Cd5Te2SeS2 (R3m): setting the strain normal to the plane by way of the biaxial strain in the (0001) plane

Using Stillinger-Weber in LAMMPS, we look for the biaxial strain in the (0001) plane that brings the strain normal to the plane of Cd5Te2SeS2 (R3m) to -1.204 %, within 0.100 %. Keep in mind, though, that runs are possible at -2, -1, +1 and +2 % and nowhere in between.

First we try +1 %. That gives -0.642 %. What we have so far is too high. Physics helps here: a crystal that is stretched in a plane usually gets thinner across it. Following that, the next setting is +2 %, and it gives -1.263 %. That result is within the tolerance, and the search ends.